Among 11 crystals of three elements, we seek a crystal whose minimum direct gap equals 5.2 eV to within 0.1 eV. Candidates are calculated one after the other with HSE03, using VASP 6.6.1. All calculations use structures relaxed beforehand with PBE. The table below gives the known mean atomic mass of every candidate.

```
candidate         mean atomic mass (u)
Al2AsP (P3m1)                       40
TiGeO4 (Pnc2)                       31
ZrTiO4 (Cmmm)                       34
ZrTiO4 (P4/nbm)                     34
ZrTiSe4 (Cmmm)                      76
Rb2HfF6 (P-3m1)                     51
HfSi2C3 (P6_3mc)                    45
SiGeO4 (P2/c)                       27
TiSiO4 (C2)                         23
NaMgAs (P4/nmm)                     41
Ga2InN3 (Imm2)                      49
```

Within crystals of three elements, those with a higher mean atomic mass have in earlier results mostly shown a smaller minimum direct gap. The next candidate is chosen with this in mind. The search begins with ZrTiO4 (Cmmm). Its minimum direct gap is 3.5 eV. Too low a result calls for a lower mean atomic mass. The candidate TiSiO4, at 23 u, gives 5.2 eV. The crystal thus meets the target of 5.2 eV, and no further candidate is examined.